Which of 9 crystals that contain boron has a minimum direct gap of 2.50 eV, within 0.06 eV? To answer this, the minimum direct gap is calculated with LDA in CP2K 2026.2 for one candidate after another. The calculations were performed on crystal structures previously relaxed with r2SCAN+D3(BJ). The following table gives the mean atomic mass of every candidate. These values are known beforehand.

```
candidate	mean atomic mass (u)
AlGa2BN4 (Pmm2)	29
AlB5N6 (P-6m2)	14
Al3B5N8 (P-6m2)	15
B4PN3 (R-3m)	15
AlGa2BP4 (Pmm2)	38
GaB4As2N3 (Cm)	30
ScB5N6 (P-62m)	15
AlGa2BAs4 (Pmm2)	60
AlB6N7 (Fmm2)	14
```

The selection is guided by a trend seen in earlier results for crystals that contain boron: a higher mean atomic mass mostly comes with a smaller minimum direct gap.

A first calculation for B4PN3 gives a minimum direct gap of 2.68 eV. This is too high, so the next candidate has a higher mean atomic mass: AlGa2BN4, whose mean atomic mass is 29 u. It gives 2.47 eV. With this result, the search for a crystal near 2.50 eV is complete.